Screening crystals that contain sulfur by transverse speed of sound

Which of 10 crystals that contain sulfur has a transverse speed of sound of 3.088 km/s, within 0.080 km/s? Each candidate is calculated in turn. The calculations use PET-OMAD-S in UPET 0.3.1. Earlier calculations supply the volume per atom. The table gives it for every candidate.

| candidate | volume per atom (Å³) |
|---|---|
| MgSiS3 (R-3) | 17.56 |
| Y3ScS4 (Pm-3m) | 19.62 |
| MgZnCd2S4 (P3m1) | 22.76 |
| ZnCu2PbS4 (Pmn2_1) | 20.14 |
| LiAgS (Pnma) | 17.83 |
| RuAsS (P2_1/c) | 15.94 |
| InSbS2 (R-3m) | 23.64 |
| La3TeS2 (I4/mmm) | 27.40 |
| Zn4Cd6Te3SeS6 (P1) | 25.11 |
| MgCdS2 (P3m1) | 23.64 |

The candidates are crystals that contain sulfur. For such crystals that contain sulfur, earlier results link a larger volume per atom with a lower transverse speed of sound in most cases. The choice relies on this link.

First candidate: Zn4Cd6Te3SeS6. The calculation gives 1.988 km/s. Too low. The next pick is ZnCu2PbS4, whose volume per atom is smaller, at 20.14 Å³. The result is 2.023 km/s. That is too low. The next candidate has a smaller volume per atom. It is RuAsS, with a volume per atom of 15.94 Å³. It gives 3.736 km/s. Drawn straight through the last two results, the line meets the target near 17.53 Å³ in volume per atom. MgSiS3 comes nearest of the rest, at 17.56 Å³. The value is 3.966 km/s. For MgSiS3, the value went the wrong way. The rule of thumb failed here. The volume per atom alone does not decide. The search continues. To lower the result, we pick Y3ScS4, whose volume per atom is larger at 19.62 Å³. The calculation gives 3.058 km/s. This is the crystal sought. The search is complete.